The aim is a mean nearest-neighbour distance of 2.0377 Å for AlGaPN (Cm), within 0.0010 Å, by changing the biaxial strain in the (010) plane. Each setting was calculated with PBEsol, using VASP. One thing to be aware of is that the setting cannot be varied freely. Runs are possible at -3, -2, -1 and 0 % and at no other values.

The first run, at -3 %, gives 2.0310 Å. The current result is too low, and stretching a crystal usually moves its atoms apart. Putting those two together, the next setting to try was -1 %. It gave 2.0448 Å. From the last two runs, a linear estimate gives about -2.0 %. Taking the nearest available setting, -2 %, the result is 2.0372 Å. So -2 % does it, with 2.0372 Å against a target of 2.0377 Å. In total the search needed three runs.